Films with (11-20) faces: selection by electron affinity

Using HSE06@PBE in GPAW, the electron affinity is calculated for candidates from a set of 9 films with (11-20) faces, one after another, until one reaches 3.672 eV within 0.050 eV. All structures had first been relaxed using r2SCAN, and these calculations start from the relaxed geometries.

From earlier calculations, the band gap is known for every candidate. The values are shown below.

| candidate | crystal structure | film | band gap (eV) |
|---|---|---|---|
| MgZnSeS(11-20) | P3m1 | 8.0 Å | 3.63 |
| AlGaInAs3(11-20) | P3m1 | 8.2 Å | 1.78 |
| Ca2TeSe(11-20) | R3m | 7.1 Å | 3.02 |
| MgGeN2(11-20) | R3m | 9.6 Å | 1.93 |
| AlBPN(11-20) | P3m1 | 6.3 Å | 2.77 |
| LiBC(11-20) | P6_3/mmc | 5.5 Å | 1.42 |
| NaCNO(11-20) | R3m | 8.6 Å | 5.85 |
| Al2GaAsP2(11-20) | P3m1 | 3.9 Å | 2.84 |
| InP(11-20) | wurtzite | 8.4 Å | 2.11 |

The choice is guided by earlier results for films with (11-20) faces, in which a larger band gap was mostly accompanied by a smaller electron affinity.

For the first candidate, Al2GaAsP2(11-20), the calculated electron affinity is 3.412 eV.

Since the result is below the target, a crystal with a smaller band gap is chosen next. This is InP(11-20), whose band gap is 2.11 eV, and its result is 3.655 eV.

This crystal meets the target of 3.672 eV within the tolerance, and the search ends after two runs.